## Effect of biaxial strain in the (0001) plane on the band gap of SiC (R3m)

The aim is the biaxial strain in the (0001) plane giving SiC (R3m) a band gap of 2.14 eV, within 0.01 eV, found by GFN1-xTB calculations in tblite. Structural relaxation preceded the calculations and was done with PBE. The runs are restricted to 0, +1.2, +2.4 and +3.6 %.

The first run, at 0 %, gives 2.18 eV. The next run uses +2.4 % and gives 2.11 eV. It lies on the only remaining side, because the first run, at an extreme setting, was too high.

By a straight line through the two latest runs, the target lies at about +1.4 %, so +1.2 % is next, giving 2.15 eV. This is within the tolerance of the target, and the search ends.